At which biaxial strain in the (0001) plane would the mean nearest-neighbour distance of SiGe3 (R-3m) come to 2.4317 Å, within 0.0004 Å? We answered this with Tersoff runs in LAMMPS. Only the settings 0, +1, +2 and +3 % were accessible to the calculations.

A first run at 0 % gave 2.4167 Å.
The result so far was too low. It is known that stretching a crystal usually moves its atoms apart, so +1 % was chosen next and gave 2.4281 Å.
The previous step fell short, so +3 %, further along, came next. It gave 2.4327 Å.
The target lay between the results at +1 % and +3 %, so the next run was at +2 %, between them. It gave 2.4305 Å.
No available setting reached the target of 2.4317 Å within the tolerance. It lay between the results for the neighbouring settings +2 % and +3 %, of which +3 % was closer at 2.4327 Å. Drawing a straight line between the two gave about +2.5 %.